Target: a mean nearest-neighbour distance of 2.627 Å for WSi2 (I4/mmm), within 0.001 Å. I vary the biaxial strain in the (001) plane and calculate with SevenNet-0, using SevenNet 0.13.0. My choice is limited to -0.5, 0, +0.5 and +1 %.

Starting point 0 %. Result: 2.624 Å. Below the target. To find the direction, I add a run at +1 %. It gives 2.596 Å. The last step moved away from the target. So I try −0.5 %, on the other side. Result: 2.627 Å. This result is within the tolerance, so no further runs are needed.